Strain along [110] under uniaxial stress needed for a given minimum direct gap in SiC (zinc blende)

This entry records a search for the strain along [110] under uniaxial stress at which SiC (zinc blende) attains a minimum direct gap of 4.97 eV to within 0.02 eV, using r2SCAN in VASP 6.6.1. For this question the available runs cover 0, +1.2, +2.4 and +3.6 % only.

The search begins at 0 %, where the result is 5.06 eV.

Too high at the extreme setting, so the next run moves inward. At +1.2 % the result is 4.96 eV. The value is close enough to the target of 4.97 eV, which ends the search after two runs.